## ZrSiO4 (F-43m): biaxial strain in the (110) plane required for a given volume per atom

Calculations with LDA in CP2K 2026.2 are used to find the biaxial strain in the (110) plane at which the volume per atom of ZrSiO4 (F-43m) equals 22.793 Å³ to within 0.010 Å³. Runs can only be made at the following settings: -1.5, -1, -0.5 and 0 %.

A first run at 0 % gives a value of 22.868 Å³. Status: the value is too high. It is known that stretching a crystal usually gives it more volume. Setting −0.5 % lies on the side this indicates, and its result is 22.794 Å³. That meets the target of 22.793 Å³ within the set tolerance, so no further runs are needed.